### Looking for a target minimum direct gap among crystals that contain manganese

Here's the question. We have 8 crystals that contain manganese. Which one has a minimum direct gap of 1.5 eV, within 0.1 eV? We calculate the minimum direct gap with PBE in GPAW, one candidate at a time. Before these runs, the structures had already been relaxed, using PBEsol. For each candidate we already know the mean atomic mass. Here it is:

| candidate | mean atomic mass (u) |
|---|---|
| MnF2 (rutile) | 30.98 |
| MnCdO3 (I4/mcm) | 43.07 |
| MnSiN2 (Pna2_1) | 27.76 |
| RbMnSb (P4/nmm) | 87.39 |
| ZrMn2SnO6 (R3) | 41.58 |
| KMnAs (P4/nmm) | 56.32 |
| MnP4 (P-1) | 35.77 |
| CaMnO3 (I4/mcm) | 28.60 |

Earlier results on crystals that contain manganese tell us something. Mean atomic masses and minimum direct gaps mostly move in opposite directions there. A higher mean atomic mass points to a smaller minimum direct gap. That guides the search.

First candidate: MnCdO3. Result: 0.4 eV.

The value is too low, so we move to a lower mean atomic mass. We take MnSiN2 (27.76 u) and get 1.5 eV.

So this is the crystal we were looking for.